At which pressure does the change in volume per atom of Cu5Au5Sn2 (P2) reach -6.2 %, within 0.2 %? This is determined by calculations with r2SCAN in the unnamed code. No settings other than 2.5, 5, 7.5 and 10 GPa were considered in the calculations.

A first run is made at 2.5 GPa. It gives -1.8 %. The extreme setting used first gave too high a value. Consequently, only the settings on one side were left to be tried, and the run with 5 GPa followed, yielding -3.4 %. The last two runs, joined by a straight line, place the target at about 9.4 GPa. At 10 GPa, the nearest setting available, -6.2 % is obtained. The target -6.2 % is thereby reached within the tolerance, and no further runs were made.

The runs are summarized in the following table in the order in which they were made.

| pressure (GPa) | change in volume (%) |
|---|---|
| 2.5 | -1.8 |
| 5 | -3.4 |
| 10 | -6.2 |